Target: a minimum direct gap of 1.5 eV ± 0.1 eV for Cs2GePbI6 (P4/mmm). Setting varied: pressure. Method: HSE06 in VASP. Crystal structures were taken from earlier PBE relaxations. Runs are available only at 0, 1.5, 3 and 6 GPa.

Run 1 at 6 GPa: 0.5 eV. The first result, obtained at the outermost setting, is under the target. All remaining settings therefore lie in one direction, and the next run, with 1.5 GPa, gives 1.2 eV. A straight line through the last two runs reaches the target at about -0.4 GPa. The nearest available setting, 0 GPa, gives 1.5 eV. This meets the target of 1.5 eV within the allowed deviation. No further runs are needed.